**Zn2TeS (R3m): setting maximum zone-centre phonon frequency without LO shift by strain along [0001] under uniaxial stress**

Search over strain along [0001] under uniaxial stress for Zn2TeS (R3m). Target maximum zone-centre phonon frequency without LO shift: 248 cm⁻¹ ± 1 cm⁻¹. Method MACE-MPA-0, program MACE 0.3.16. The grid of settings is fixed at 0, +0.75, +1.5 and +2.25 %, so every run has to use one of these.

Run 1: 0 %, result 260 cm⁻¹. Run one sat at the edge of the available settings and came out too high. With one side left to search, +0.75 % is next. Result: 256 cm⁻¹. Straight-line estimate: +2.25 %. Next run at +2.25 %, the nearest available, returns 247 cm⁻¹. This result is close enough to 248 cm⁻¹, and the search ends.